Finding a band gap match among crystals of three elements

Target: band gap of 5.467 eV, tolerance 0.200 eV, among 11 crystals of three elements. Band gap is computed per candidate, using HSE06+D4 in the unnamed plane-wave code. The crystal structures used here had been relaxed with r2SCAN.

Mean atomic mass is already known for all candidates:

| candidate | structure | mean atomic mass (u) |
|---|---|---|
| Ga2AsN | Cm | 57 |
| K3Li3Bi2 | P-6m2 | 70 |
| Ga2In3As5 | R3m | 86 |
| Mg6ZnO7 | R-3m | 23 |
| K3Ag3Bi2 | P-6m2 | 107 |
| Ga3AsN2 | Cmc2_1 | 52 |
| Ga6As5N | P31m | 67 |
| K3Au3Bi2 | P-6m2 | 141 |
| GaAlAs2 | P-4m2 | 62 |
| K3Na3Bi2 | P-6m2 | 76 |
| LiCuCl2 | R-3m | 35 |

For crystals of three elements, a higher mean atomic mass has mostly gone with a smaller band gap in earlier results. That trend steers the selection.

Starting with Ga3AsN2, the band gap comes out as 2.360 eV. The result is below target, so Mg6ZnO7, with a lower mean atomic mass of 23 u, is next. It gives 5.405 eV. Match found after two runs: this is the crystal that was sought.